This section searches 12 crystals that contain gallium for a crystal with a shear modulus of 70.0 GPa, to within 2.0 GPa. Each candidate in turn is calculated in Quantum ESPRESSO with PBEsol.

Values of the formation energy, known from earlier calculations, are available for all candidates and are gathered below.

| candidate | structure | formation energy (eV/atom) |
|---|---|---|
| Nb2GaInO8 | P2 | -2.361 |
| Mg3GaP | Pm-3m | -0.017 |
| GaIr | CsCl type | -0.408 |
| Al2GaSbAs2 | I-4m2 | -0.260 |
| Ba2TaGaO6 | Fm-3m | -2.838 |
| GaAs | zinc blende | -0.312 |
| Al2GaSbP2 | Imm2 | -0.337 |
| AlGa2Cu3O6 | C2/m | -1.624 |
| SrGaSiH | P3m1 | -0.474 |
| ScGa2InO6 | P-3m1 | -2.301 |
| LiGa | Fd-3m | -0.341 |
| GaAu3 | Cu3Au type | -0.064 |

For crystals that contain gallium, earlier results link a higher formation energy to a lower shear modulus in most cases. The choice of the next candidate follows this rule.

Calculated first, Al2GaSbAs2 has a shear modulus of 35.8 GPa. The result lies below the target. The next candidate therefore has a lower formation energy, namely AlGa2Cu3O6 at -1.624 eV/atom, and gives 68.7 GPa. Since this falls within the tolerance, the search is complete and this crystal is the answer.